The goal is a minimum direct gap of 1.5 eV, within 0.1 eV, among 14 crystals of three elements. We calculate candidates one by one with LDA in CP2K. Below, each candidate comes with its known mean atomic mass.

| candidate | structure | mean atomic mass (u) |
|---|---|---|
| AlGa5Sb6 | Pm | 92 |
| Ca4Bi2O | I4/mmm | 85 |
| Al3BN4 | P3m1 | 18 |
| AlGa3Sb4 | P-4m2 | 90 |
| Sb4Te3Se3 | Pm | 111 |
| Al3InAs4 | P-43m | 62 |
| YGaN2 | Pmc2_1 | 47 |
| SiGeO4 | P-42_1m | 27 |
| LaBiO3 | R3c | 79 |
| Al2SbP | P-4m2 | 52 |
| MgZn2S3 | P3m1 | 42 |
| GeCO4 | F-43m | 25 |
| Al3SbP2 | Imm2 | 44 |
| MgZnO2 | C2/m | 30 |

Among crystals of three elements, a higher mean atomic mass mostly goes with a smaller minimum direct gap, according to earlier results. This guides which candidate we try.

First comes SiGeO4, with a result of 3.3 eV. The result is too high. Next comes Al3InAs4, whose mean atomic mass is higher at 62 u, and it yields 1.4 eV. So this crystal is the one we look for, found after two runs.